At what biaxial strain in the (11-20) plane does the volume per atom of Fe5Ni (R-3m) reach 13.407 Å³, within 0.010 Å³? Calculations with MEAM in LAMMPS answer this. The choice of setting is limited to -1.6, -0.8, 0, +0.8 and +1.6 %.

The first run, at 0 %, gives 13.577 Å³.

The last result was too high. The choice of the next setting follows from the fact that stretching a crystal usually gives it more volume. That setting is -0.8 %. It yields 13.498 Å³.

The last two points, joined by a straight line, meet the target at about -1.72 %. The closest setting on offer is -1.6 %. There the value is 13.406 Å³.

That is within the allowed distance from 13.407 Å³. The search is complete.